## Dependence of the minimum direct gap of TiPbSO2 (Pmm2) on pressure

At which pressure does the minimum direct gap of TiPbSO2 (Pmm2) come to 1.77 eV, within 0.04 eV? The question is addressed by calculations with HSE06, carried out in VASP. The crystal structures were relaxed beforehand with PBEsol. Calculations are available only at 0, 3, 6 and 9 GPa, so the question can be answered only for these settings.

The search begins at 9 GPa, where the result is 0.86 eV. Because the opening run at the extreme end of the range already produced a value below the target, the search could move in one direction only. At 3 GPa the result was 1.25 eV.

The last step moved in the right direction but not far enough. A run further on, at 0 GPa, gives 1.75 eV. In total three runs were needed, as this result falls within the tolerance.